Target for this search: a surface energy of 0.433 J/m², within 0.050 J/m², among 11 films that contain gallium. Candidates are calculated in turn with PET-OMat-S in UPET. Listed here is mean nearest-neighbour distance for the candidates, as found in earlier calculations.

```
candidate         crystal structure    film  mean nearest-neighbour distance (Å)
BaGa2As2(010)                P2_1/c  10.1 Å                                2.613
GaIn3Sb4(010)                    Cm  11.6 Å                                2.779
AlGa2As2P(010)                 Imm2  17.8 Å                                2.417
GaAlN2(11-20)                  P3m1   7.9 Å                                1.872
GaCuSe2(110)                  I-42d   8.1 Å                                2.386
MgGaAu2(10-10)             P6_3/mmc   3.8 Å                                2.700
GaIn2Sb3(010)                  Imm2  13.5 Å                                2.767
AlGa2P3(11-20)                 P3m1   3.8 Å                                2.309
GaIn2As2P(11-20)               P3m1   8.4 Å                                2.522
VGaC2(11-20)                    R3m   8.2 Å                                1.889
Ga3AsP2(010)                     Cm  11.7 Å                                2.384
```

Guiding the choice is a rule from earlier results for films that contain gallium: as mean nearest-neighbour distance rises, surface energy mostly falls.

Starting with Ga3AsP2(010), the calculation gives 0.625 J/m². Since the result is above the target, GaIn2As2P(11-20) is chosen next for its larger mean nearest-neighbour distance of 2.522 Å. Its result is 0.414 J/m². Here the result is within the tolerance around the target 0.433 J/m², so this is the crystal sought.